This page records a search for the share of Hf replaced by W that brings the density of states near the Fermi level of YZrHf2 (Pmm2) to 1.04 states/eV per atom (tolerance 0.01 states/eV per atom), using PBEsol as implemented in the unnamed code. The available settings are limited to 0, 6.25, 12.5 and 25 %.

The search begins at 0 %, where the result is 0.97 states/eV per atom. The value from the first run, taken at an end of the range, was too low. Since the search cannot go further in that direction, it proceeds to 12.5 %, where the value is 1.04 states/eV per atom. This value meets the target within the tolerance, and the search is therefore complete.